Search among 9 crystals of space group Pm for a minimum direct gap of 1.124 eV, tolerance 0.070 eV. Each candidate run separately with PBEsol in GPAW 26.7.0. Crystal structures: relaxed with PBE first. The values here were calculated on those. Mean atomic mass is already known for every candidate. Listed below.

| candidate | mean atomic mass (u) |
|---|---|
| Mg2ZnCdS4 | 44.33 |
| HfSi5N8 | 30.78 |
| Hf2GeN4 | 69.38 |
| ScGa2BAs4 | 61.86 |
| GeSn2N4 | 52.30 |
| ZnCdSn2O4 | 59.90 |
| Si2GeSn3N8 | 42.64 |
| YAlGa2N4 | 38.92 |
| Zn8Te3Se2S3 | 72.50 |

Earlier results on crystals of space group Pm: as the mean atomic mass rises, the minimum direct gap mostly falls. A higher mean atomic mass usually means a smaller minimum direct gap. This guides which candidate to try.

Run 1 is YAlGa2N4. Its minimum direct gap comes out at 2.060 eV. The value is too high. With a higher mean atomic mass of 52.30 u, GeSn2N4 is next and gives 0.196 eV. Linear estimate: mean atomic mass near 45.64 u. Nearest remaining candidate is Mg2ZnCdS4, at 44.33 u. Got 2.049 eV. Search stopped. The results so far and the search rule say the wanted crystal should have a mean atomic mass between 44.33 u and 52.30 u. No untried candidate falls in that range. Closest result: Mg2ZnCdS4, with 2.049 eV.